Ge (diamond): locating a target mean nearest-neighbour distance as a function of share of Ge replaced by Si

For Ge (diamond), the share of Ge replaced by Si yielding a mean nearest-neighbour distance of 2.425 Å to within 0.005 Å is sought. LDA calculations with SIESTA are used for this purpose. Calculations were restricted to 0, 12.5, 62.5, 75 and 100 %.

At 75 %, a value of 2.363 Å is obtained. Since the value is too low and its dependence on the setting is not yet known, a run at 62.5 % is added, giving 2.371 Å. The change was in the correct direction yet insufficient. A run further along, at 12.5 %, yields 2.423 Å. The target of 2.425 Å is thus met within the tolerance, and no further runs were required.